The aim here is to find the share of Se replaced by S at which BiSbTeSe2 (R3m) has a mean nearest-neighbour distance of 2.801 Å, give or take 0.001 Å, using calculations with PBE+D3(BJ) in VASP. Only certain settings are open to the calculations here, namely 0, 25, 50, 75 and 100 %.

A first calculation at 0 % comes out at 2.906 Å. The search began at an extreme setting, and the result came out too high. That leaves settings on one side only. Trying 50 % next gives 2.848 Å. Drawing a straight line through the two most recent results puts the target near 91 %. We run at 100 %, the closest setting on offer, and get 2.799 Å. The target lies between the results at 50 % and 100 %, so the next run is at 75 %, between the two. It gives 2.801 Å. Close enough to the target of 2.801 Å, that result ends the search.